Question: at which strain along [010] under uniaxial stress does the minimum direct gap of In2Ge2O7 (C2/m) reach 3.786 eV, within 0.006 eV? We answer it with calculations using HSE06@PBE in GPAW. Before these calculations, the structures had been relaxed with PBEsol. The available settings are -2, -1, 0, +1 and +2 %. There are no runs at any other setting.

The first run is at +1 % and gives 3.729 eV.
That is too low, and one run does not tell us which way to go. So a second run at 0 %: it gives 3.761 eV.
Draw a straight line through the last two points: it hits the target near -0.8 %. We take -1 %, the closest setting, and get 3.788 eV.
Inside the tolerance. The search finishes after three runs.